The question was which of these 9 crystals of space group R-3m that contain tellurium has a band gap of 0.6 eV, give or take 0.1 eV. I ran the candidates one by one with r2SCAN in VASP.

These are the volumes per atom from earlier calculations, one per candidate.

| candidate | volume per atom (Å³) |
|---|---|
| As2Te | 24.1 |
| ScAgTe2 | 26.9 |
| Te | 32.5 |
| BiTe | 33.3 |
| Pt3Te4 | 24.5 |
| SrCaTe2 | 35.0 |
| GeSnTe2 | 29.4 |
| LaCuTe2 | 29.3 |
| Sr2TeSe | 34.2 |

Among crystals of space group R-3m that contain tellurium, a larger volume per atom mostly goes with a larger band gap. That guides the choice here. I started with Sr2TeSe, which gave 2.2 eV. The result was above the target. So I went to a smaller volume per atom and chose ScAgTe2 (26.9 Å³). That gave 0.6 eV. This one fits, so I stopped here.